# Screening gallium-doped crystals that contain selenium for a given substitution energy

The aim is to find which of 10 gallium-doped crystals that contain selenium has a substitution energy of -0.097 eV, to within 0.020 eV. The substitution energy is calculated for one candidate at a time with SevenNet-0 in SevenNet. The candidates and their distance to the site's neighbours, as obtained in earlier calculations, are tabulated below.

```
candidate    crystal structure                             defect  mean distance to neighbours (Å)
InCuSiSe4                  I-4         Ga-doped, cell of 35 atoms                            2.444
ZnInAsSe                   R3m         Ga-doped, cell of 28 atoms                            2.555
Mg2Mn3AlSe8               R-3m         Ga-doped, cell of 28 atoms                            2.506
Zn3Hg2Se3S2                R3m         Ga-doped, cell of 30 atoms                            2.381
ZnCdTeSe                   R3m         Ga-doped, cell of 28 atoms                            2.565
Sn3Se4S2                     –  Ga-doped, sheet, cell of 27 atoms                            2.583
Sn4SeS7                    R3m         Ga-doped, cell of 24 atoms                            2.514
InCuSe2                  I-42d         Ga-doped, cell of 32 atoms                            2.491
CdPb2SeS2                 P3m1         Ga-doped, cell of 24 atoms                            2.744
MgZnSe2                    R3m         Ga-doped, cell of 28 atoms                            2.503
```

In earlier work on gallium-doped crystals that contain selenium, those with a larger distance to the site's neighbours were mostly found to have a higher substitution energy. Candidates are picked with this in mind.

1. Starting with Ga-doped ZnCdTeSe gives a substitution energy of 0.189 eV.
2. The result lies above the target. The next choice, Ga-doped Mg2Mn3AlSe8, has a smaller distance to the site's neighbours of 2.506 Å and gives 1.047 eV.
3. The result for Ga-doped Mg2Mn3AlSe8 moved away from the target, against the rule of thumb, so the distance to the site's neighbours is evidently not the only factor. The search continues. Since the result is above the target, Ga-doped Zn3Hg2Se3S2 is chosen next for its smaller distance to the site's neighbours of 2.381 Å. Its result is -1.155 eV.
4. A straight line through the two most recent results gives an estimated distance to the site's neighbours of 2.441 Å for the target. Ga-doped InCuSiSe4, whose distance to the site's neighbours of 2.444 Å is the nearest available, gives -0.205 eV.
5. Drawing a straight line through the two latest results gives a distance to the site's neighbours of about 2.451 Å. Ga-doped InCuSe2, with 2.491 Å, is the nearest of those remaining and gives -0.100 eV.

This meets the target of -0.097 eV to within tolerance, and the search among the crystals ends.